PBEsol calculations in the unnamed code are used to find the share of Ge replaced by Si at which Ge3N4 (I-43d) has a density of 3.9 g/cm³, to within 0.1 g/cm³. The available settings are 0, 33.3, 50, 83.3 and 100 %, and no runs can be made at other values.

Run 1 at 100 % yields 3.5 g/cm³. The first run used a setting at one end of the available range, and its value came out too low. Only settings on one side remain, so the next run uses 50 %. It gives 4.7 g/cm³. A straight line through the last two runs reaches the target at about 83 %. Nearest available setting: 83.3 %, giving 3.9 g/cm³. That is near enough to 3.9 g/cm³, so the search ends after three runs.